Tuning the minimum direct gap of LaCo3B4O12 (R32) by biaxial strain in the (0001) plane

This search concerned the biaxial strain in the (0001) plane needed for LaCo3B4O12 (R32) to reach a minimum direct gap of 0.483 eV, within 0.006 eV. The minimum direct gap was calculated with PBEsol, using SIESTA. Runs could be performed only at 0, +1, +2 and +3 %.

The first run, at 0 %, gave 0.564 eV. Since the first run was at the limit of the range and gave too high a value, every remaining candidate lay on one side of it. The following run used +2 % and returned 0.485 eV. This was within the tolerance, and the search ended there.